Among 12 crystals of three elements, we look for one with a density of 7.0 g/cm³, to within 0.1 g/cm³. Candidates are calculated one after another with SevenNet-0 in SevenNet 0.13.0. The following table gives the known mean atomic mass for every candidate.

| candidate | structure | mean atomic mass (u) |
|---|---|---|
| Y2Ge2O7 | C2/m | 39.6 |
| ScB2N3 | Cm | 18.1 |
| AlInAs2 | P-4m2 | 72.9 |
| MgZn2Te3 | P3m1 | 89.6 |
| Zr3HfO8 | P1 | 48.3 |
| SiGe4Pb3 | P3m1 | 117.5 |
| CuPSe2 | R3m | 63.1 |
| MoSiGe | I4mm | 65.6 |
| GaIn2Sb3 | P3m1 | 110.8 |
| SnPbTe2 | R-3m | 145.3 |
| Y2CoSn8 | P4/mmm | 107.9 |
| MgCd5O6 | P31m | 56.9 |

Among crystals of three elements, a higher mean atomic mass mostly goes with a higher density, as earlier results show. The search uses this to pick candidates.

For the first candidate, ScB2N3, the result is 3.5 g/cm³. Too low, so we move to a higher mean atomic mass. For GaIn2Sb3, with 110.8 u, the result is 5.4 g/cm³. This is too low, so the next candidate has a higher mean atomic mass: SnPbTe2, at 145.3 u. It gives 7.1 g/cm³. This crystal is the one sought, and the search ends.